For BaSrZr2O6 (Imm2), the pressure giving a lattice parameter c of 5.8029 Å, to within 0.0060 Å, was sought through a series of calculations with PBEsol in VASP. Calculations could be carried out only at 0, 4, 8 and 16 GPa.

The search began at 0 GPa, where the calculation gave 5.8752 Å. It was known that pressure usually shortens the lattice parameters. As the value was too high, 8 GPa was chosen next, and it gave 5.8045 Å. The result lay within the tolerance around the target of 5.8029 Å, so no further run was made.